We look for a crystal with a Debye temperature of 580 K within 10 K among 11 crystals of space group Pa-3. Each candidate gets its own PET-OMat-S calculation in UPET 0.3.1.

From earlier calculations we already know the mean nearest-neighbour distance of every candidate. The table collects these values.

<table>
<tr><th>candidate</th><th>mean nearest-neighbour distance (Å)</th></tr>
<tr><td>AlSb</td><td>2.667</td></tr>
<tr><td>InAs</td><td>2.652</td></tr>
<tr><td>GaAs</td><td>2.454</td></tr>
<tr><td>SnO2</td><td>2.113</td></tr>
<tr><td>AlAs</td><td>2.441</td></tr>
<tr><td>SnS2</td><td>2.617</td></tr>
<tr><td>PtP2</td><td>2.265</td></tr>
<tr><td>PdP2</td><td>2.266</td></tr>
<tr><td>PtAs2</td><td>2.476</td></tr>
<tr><td>NiP2</td><td>2.219</td></tr>
<tr><td>NiAs2</td><td>2.404</td></tr>
</table>

We let earlier results guide the choice: for crystals of space group Pa-3, the Debye temperature is mostly lower where the mean nearest-neighbour distance is larger. A first calculation for AlSb yields 253 K. That is too low, so we take a crystal with a smaller mean nearest-neighbour distance: NiP2, with 2.219 Å. It gives 585 K. That matches the target 580 K within the tolerance, and the search stops at this crystal after two runs.